Tuning the minimum optical phonon frequency of La4TeSO4 (Cmmm) by biaxial strain in the (100) plane

The workflow varies the biaxial strain in the (100) plane for La4TeSO4 (Cmmm). It stops when the calculated minimum optical phonon frequency is within 0.50 cm⁻¹ of 50.33 cm⁻¹. All runs use r2SCAN in the unnamed code. Only the settings -0.8, 0, +0.8 and +1.6 % are available for runs.

The search starts at 0 %. The result is 47.79 cm⁻¹.

The first value falls short of the target. To find the direction, a second run is made at +0.8 %. Its result is 44.74 cm⁻¹.

Fitting a straight line to the last two runs gives an estimate of -0.67 %. The run is made at -0.8 %, the nearest available setting. The result is 50.37 cm⁻¹.

The result is close enough to the target. The search finishes after three runs.